The task is to tune the share of As replaced by P for CaCdAsCl (P-6m2) until its lattice parameter a is 4.656 Å, give or take 0.004 Å. Each run is a PET-OMat-S+D3(BJ) calculation in UPET 0.3.1. The available settings are 0, 25, 50, 75 and 100 %. No other values can be run.

At 25 %, the first run gives 4.633 Å. The value is too low. We do not yet know the direction, so we try 75 %. This gives 4.592 Å. The last step went the wrong way. So the next run is on the other side, at 0 %. It gives 4.654 Å. Close enough. The search stops after three runs.

For reference, the full list of runs follows. They are in the order they were done.

| share replaced (%) | a (Å) |
|---|---|
| 25 | 4.633 |
| 75 | 4.592 |
| 0 | 4.654 |